We want to find the thickness of a film with (111) faces at which PdPt3 (Cu3Au type) attains a mean nearest-neighbour distance of 2.7574 Å, to within 0.0010 Å. This is done with a series of calculations using PBE in SIESTA 5.4.2. In answering it, we can draw only on calculations at 4.6, 6.9, 9.1 and 11.4 Å, the settings at which runs are possible.

A first calculation at 11.4 Å returns 2.7795 Å. The first run already used a setting at one end of the available range, and its value came out too high. Only settings on one side of it are therefore left to try, so the search moves on to 6.9 Å, which gives 2.7736 Å. Since the value moved toward the target but fell short, we go on to 4.6 Å and obtain 2.7573 Å. The run at 4.6 Å gives 2.7573 Å, which meets the target of 2.7574 Å. In total, three runs were needed.